Finding a wanted minimum direct gap among crystals that contain tin

Find one of 10 crystals that contain tin whose minimum direct gap is 3.36 eV, within 0.08 eV. You compute the candidates one after another using G0W0@PBEsol in VASP 6.6.1. Before these calculations, another method, PBE, relaxed the structures. The table gives the mean atomic mass, already known, for every candidate.

```json
[
  {"candidate": "TiSnO4 (Pnc2)", "mean atomic mass (u)": 38},
  {"candidate": "SnPbO3 (P4mm)", "mean atomic mass (u)": 75},
  {"candidate": "Zn2SiSnO6 (R3)", "mean atomic mass (u)": 37},
  {"candidate": "CaSnO3 (cubic perovskite)", "mean atomic mass (u)": 41},
  {"candidate": "HfNiSn (half-Heusler)", "mean atomic mass (u)": 119},
  {"candidate": "CdSi2SnO7 (C2)", "mean atomic mass (u)": 36},
  {"candidate": "Ba2TiSnO6 (Pmm2)", "mean atomic mass (u)": 54},
  {"candidate": "SnPbO3 (R32)", "mean atomic mass (u)": 75},
  {"candidate": "GeSnO4 (Cmmm)", "mean atomic mass (u)": 43},
  {"candidate": "Si3SnC4 (P3m1)", "mean atomic mass (u)": 31}
]
```

For crystals that contain tin, previous calculations show that mean atomic mass and minimum direct gap mostly move in opposite directions. A higher mean atomic mass thus points to a smaller minimum direct gap, and we choose accordingly.

The first candidate is SnPbO3 (R32), and its minimum direct gap comes out as 2.25 eV.

The result lies below the target. You move to a lower mean atomic mass and pick GeSnO4 (43 u), which yields 2.13 eV.

With GeSnO4, the value moves the wrong way. The mean atomic mass does not tell the whole story, so you keep searching. To raise the value, you take Si3SnC4, with a lower mean atomic mass (31 u), and obtain 3.38 eV.

That matches the target of 3.36 eV, and the search ends after three runs.